# Finding the right share of Cd replaced by Hg for the density of Cd4Te3Se (Cm)

The goal is to find the share of Cd replaced by Hg at which the density of Cd4Te3Se (Cm) comes to 7.61 g/cm³, give or take 0.10 g/cm³. The tool for this is Stillinger-Weber, run in LAMMPS. Runs were possible at a fixed set of values, namely 0, 25, 50, 75 and 100 %.

We start at 50 %. The result is 6.99 g/cm³.
Too low, then. One point alone does not reveal the direction, so the next run is at 75 %. It returns 7.58 g/cm³.
This result is close enough to the target of 7.61 g/cm³. The search is over after two runs.